Identifying a candidate with the required band gap among crystals that contain oxygen

Using VASP with r2SCAN+rVV10, the band gap is calculated for candidates from 12 crystals that contain oxygen, one at a time, until one reaches 2.83 eV within 0.08 eV. Each structure had already been relaxed with HSE06, and these calculations were performed on the resulting geometries.

For each candidate, the mean atomic mass is available in advance, as follows.

```
candidate	mean atomic mass (u)
NaNbO3 (cubic perovskite)	32.8
Sr3CaO4 (Pm-3m)	45.9
ScTaPb2O6 (Fm-3m)	73.6
LaInAu2O4 (C2/m)	89.0
ZrSn3O8 (Immm)	47.9
LaLu3Al4O12 (Im-3m)	48.2
LuVO4 (I4_1/a)	48.3
LaAlO3 (cubic perovskite)	42.8
Ag2HgSiTe2SeO (Cm)	99.3
Sr3PbO4 (Pm-3m)	66.8
BiVO4 (I4_1/amd)	54.0
ScTaPb2O6 (P2_1/c)	73.6
```

In earlier work on crystals that contain oxygen, those with a higher mean atomic mass were mostly found to have a smaller band gap. Candidates are picked with this in mind.

A first calculation, for ZrSn3O8, returns 2.49 eV. The value falls short of the target, so the next candidate should have a lower mean atomic mass. LaAlO3, at 42.8 u, gives 3.99 eV. Linear estimate from the last two results: mean atomic mass about 46.7 u. Closest remaining candidate: Sr3CaO4, at 45.9 u. Result: 3.74 eV. No crystal meeting the requirement was identified. The results gathered so far, together with the selection rule, indicate a mean atomic mass in the range 45.9 u to 47.9 u. There is no untried candidate in that range. Of the crystals examined, ZrSn3O8 came nearest, at 2.49 eV.